## The mean nearest-neighbour distance of ZnHgSeS (R3m) as a function of pressure

Our task is to find the pressure that brings the mean nearest-neighbour distance of ZnHgSeS (R3m) to 2.4495 Å, within 0.0030 Å. Each trial is a calculation with optB88-vdW, run in SIESTA. Only a fixed set of settings can be run: 0, 1, 2 and 4 GPa.

Our first run is at 0 GPa. It yields 2.4645 Å.

Here the result is too high. Since pressure usually brings the atoms closer together, we can tell where to look rather than guess. The next run uses 1 GPa, and it yields 2.4493 Å.

This meets the target of 2.4495 Å within the tolerance. The search took two runs.

The runs can also be interpolated. This gives about 0.99 GPa as the setting for exactly 2.4495 Å.